Which of 11 crystals of four elements has a minimum direct gap of 0.46 eV, within 0.10 eV? To answer this, the minimum direct gap is calculated for one candidate at a time with r2SCAN in VASP. Before these calculations, the crystal structures were relaxed with rev-vdW-DF2.

The search is guided by the mean atomic mass, known for all candidates and given below.

| candidate | structure | mean atomic mass (u) |
|---|---|---|
| HgSbI2N | Amm2 | 118.03 |
| GeSb2Te2S2 | R3m | 90.78 |
| Pb8TeSe5S2 | Pm | 140.26 |
| MgCdSn2O4 | P4mm | 54.77 |
| Mg2CdSn5O8 | Pm | 55.16 |
| Pb4TeSeS2 | Pmm2 | 137.44 |
| ZnSnPb2O4 | I4mm | 82.81 |
| Pb3AsPO8 | R3m | 65.81 |
| CaZnSnO3 | P4mm | 45.36 |
| W2Mo2Te7S | Cm | 123.74 |
| LiH2NO3 | P2_1/c | 10.14 |

Among crystals of four elements, a higher mean atomic mass has mostly gone with a smaller minimum direct gap in earlier results, and the choice of candidates is guided by this. For W2Mo2Te7S, the first candidate, the minimum direct gap comes out at 0.85 eV. Since the result exceeds the target, Pb8TeSe5S2 is chosen next for its higher mean atomic mass of 140.26 u. Its value is 0.52 eV. This is the crystal sought, as its value is close enough to 0.46 eV.